A search among crystals with the Heusler structure for a chosen mean nearest-neighbour distance

In this section I look among 12 crystals with the Heusler structure for one whose mean nearest-neighbour distance is 2.580 Å, to within 0.030 Å. Each candidate was calculated in turn with r2SCAN, using VASP. The candidates and their known mean atomic masses are as follows.

| candidate | mean atomic mass (u) |
|---|---|
| TiTaMo2 | 105.2 |
| YTlAu2 | 171.8 |
| LiAlAg2 | 62.4 |
| CdAg2Au | 131.3 |
| CsK2Sb | 83.2 |
| FeNi2Sb | 73.7 |
| SrTlHg2 | 173.3 |
| Ru2SiGe | 75.7 |
| Lu2MgAl | 100.3 |
| MgAg2Au | 109.3 |
| KAg2Sb | 94.1 |
| Ni2AgSn | 86.0 |

For crystals with the Heusler structure, previous results indicate that the mean nearest-neighbour distance is mostly larger when the mean atomic mass is higher. This tells me which candidate to take next.

The search starts with YTlAu2. Its mean nearest-neighbour distance is 3.050 Å.

Since the value exceeds the target, the next candidate should have a lower mean atomic mass. I chose CdAg2Au (131.3 u) and obtained 2.862 Å.

A linear estimate from the last two results places the target near a mean atomic mass of 70.5 u. The closest remaining candidate is FeNi2Sb (73.7 u), which gives 2.587 Å.

The search is over: this is the crystal that meets the target of 2.580 Å.